Using GFN1-xTB in tblite 0.8.0, we calculate the elastic constant C12 of 9 crystals of space group P-43m that contain carbon one by one until a value of 66.8 GPa, within 6.0 GPa, turns up.

From earlier calculations, the mean nearest-neighbour distance of each candidate is already known:

| candidate | mean nearest-neighbour distance (Å) |
|---|---|
| Si3SnC4 | 1.9447 |
| GeC7 | 1.6467 |
| SiC7 | 1.6363 |
| Ti4GeC3 | 2.1006 |
| Si3C5 | 1.7451 |
| Ti3SiC4 | 1.9217 |
| Ge3C5 | 1.7637 |
| Ge7C | 2.3069 |
| Ge5C3 | 2.1270 |

Earlier results for crystals of space group P-43m that contain carbon show that those with a larger mean nearest-neighbour distance mostly have a lower elastic constant C12. We use this to guide the choice.

First up is Si3C5, which gives 170.3 GPa.

That result is too high, so a crystal with a larger mean nearest-neighbour distance comes next: Ge5C3, whose mean nearest-neighbour distance is 2.1270 Å. It gives 84.1 GPa.

The last value is too high. A larger mean nearest-neighbour distance points to Ge7C, at 2.3069 Å, which gives 63.2 GPa.

The result is close enough to 66.8 GPa, so we have found the crystal we were after.